Calculations with PET-OMat-S in UPET were used to find the biaxial strain in the (001) plane at which the in-plane stress of Fe3NiB2 (Cmcm) came to -7.545 GPa, to within 0.800 GPa. Runs were available for -2, -1, +1 and +2 %, and only for these.

A first run was made at +1 %. It gave 4.040 GPa. It is known that more stretching needs more tensile stress. With the value too high, -2 % was chosen next and gave -7.731 GPa. The result lay within the tolerance of the target, so no further runs were made. An interpolation between the runs placed exactly -7.545 GPa near -1.95 %.